### Dependence of the lattice parameter a of SiC (zinc blende) on share of Si replaced by Ge

At which share of Si replaced by Ge does the lattice parameter a of SiC (zinc blende) come to 4.46 Å, within 0.01 Å? We answer this with PBE calculations in GPAW 26.7.0. Calculations are available only at 0, 25, 50, 75 and 100 %.

The calculation at 0 %, the starting point, gives 4.39 Å. Starting from an extreme setting, the first run fell short of the target. With one side of the range excluded, 50 % was chosen next and gave 4.50 Å.

A straight line through the two most recent points meets the target near 32 %. The run at 25 %, the nearest possible setting, yields 4.44 Å. Neither 25 % nor 50 % reaches 4.46 Å within the tolerance, although the two neighbouring settings bracket it. A linear fit through both results gives about 33 %. The best available setting is 25 %, with 4.44 Å.